Which of these 11 crystals of space group P6_3mc has a maximum zone-centre phonon frequency without LO shift of 321.64 cm⁻¹, within 80.00 cm⁻¹? To find out, I calculate the maximum zone-centre phonon frequency without LO shift for one candidate at a time with r2SCAN+D3(BJ) in the unnamed plane-wave code.

From earlier calculations, the mean nearest-neighbour distance of each candidate is already known. Here they are:

| candidate | mean nearest-neighbour distance (Å) |
|---|---|
| CdS | 2.53 |
| BiTeCl | 2.99 |
| TiGeO4 | 1.74 |
| MgS | 2.44 |
| BiTeBr | 3.05 |
| CuSeCN | 1.51 |
| BiTeF | 2.69 |
| ZrSiC2 | 1.97 |
| BiTeI | 3.12 |
| SnS2 | 2.57 |
| CuCNO | 1.34 |

For crystals of space group P6_3mc, earlier results suggest that the mean nearest-neighbour distance and the maximum zone-centre phonon frequency without LO shift mostly move in opposite directions: a larger mean nearest-neighbour distance tends to mean a lower maximum zone-centre phonon frequency without LO shift. I chose the candidates with this in mind. The first calculation, for BiTeI, gave 156.90 cm⁻¹. The value is too low, so the next choice was BiTeCl, whose mean nearest-neighbour distance is smaller at 2.99 Å. It came out at 195.96 cm⁻¹. A straight line through the last two results puts the target at a mean nearest-neighbour distance of about 2.57 Å. Of the candidates left, SnS2 comes nearest, at 2.57 Å, and it gave 362.75 cm⁻¹. Since that is close enough to 321.64 cm⁻¹, this crystal is the one the search was meant to find, and the search ends after three runs.